**Crystals of space group R-3: picking a crystal by its density**

The task is to find, among 11 crystals of space group R-3, one with a density of 7.377 g/cm³, to within 0.200 g/cm³. Each candidate needs its own PBE calculation in CP2K.

The table gives the mean atomic mass, already known, for every candidate.

```
candidate  mean atomic mass (u)
Al2O3                        20
Na3YCl6                      37
La4Zr3O12                    54
MgSnO3                       38
Al7CCl12                     31
ZnSnO3                       46
CaTiO3                       27
NbAg2BiO6                    61
Ga7CCl12                     46
Ga2O3                        37
In2O3                        56
```

Earlier results for crystals of space group R-3 show that a higher mean atomic mass mostly goes with a higher density. We use this to choose the next candidate.

MgSnO3 comes first, with a density of 5.304 g/cm³. That is too low, so the next candidate has a higher mean atomic mass: La4Zr3O12, with 54 u. It gives 6.332 g/cm³. To raise the value, you take NbAg2BiO6, with a higher mean atomic mass (61 u), and obtain 7.515 g/cm³. With 7.515 g/cm³, NbAg2BiO6 is close enough to 7.377 g/cm³, and you stop after three runs.